Calculations with PBEsol in VASP 6.6.1 were run on one candidate at a time to find which of 11 crystals of two elements had a band gap of 4.641 eV, within 0.090 eV. Before these calculations, the structures had been relaxed with r2SCAN. Each candidate is listed below with its mean atomic mass, which was known before the search.

\begin{tabular}{lrr}
\hline
candidate & structure & mean atomic mass (u) \\
\hline
Ge3N4 & P6\_3/m & 39.1 \\
Ta2Se3 & P2\_1/m & 119.8 \\
Ge3N4 & Fd-3m & 39.1 \\
FeF2 & rutile & 31.3 \\
MnF2 & rutile & 31.0 \\
MgS2 & R-3m & 29.5 \\
SrPb3 & Cu3Au type & 177.3 \\
MgO & rock salt & 20.2 \\
Ge3N4 & P31c & 39.1 \\
AgCl & Cmcm & 71.7 \\
GaSb & wurtzite & 95.7 \\
\hline
\end{tabular}

In earlier results for crystals of two elements, a smaller band gap was mostly found where the mean atomic mass was higher. This trend guided the search.

1. Starting with Ta2Se3, the result was 0.000 eV.
2. The value was too low. The search moved to a lower mean atomic mass with MgO (20.2 u), which gave 4.687 eV.

Its result lay close enough to the target of 4.641 eV, so this was the crystal that was looked for.